Search over pressure for Si2GeN4 (P2_1/m). Goal: lattice parameter c 7.668 Å ± 0.008 Å. Each run uses PBEsol in VASP. The available settings are limited to 0, 5, 10 and 15 GPa.

First run, at 5 GPa: 7.717 Å.
Current result: too high. Because pressure usually shortens the lattice parameters, the search moves to 10 GPa. Result: 7.666 Å.
This is within tolerance. The search ends.
Interpolating between the runs gives about 9.80 GPa for exactly 7.668 Å.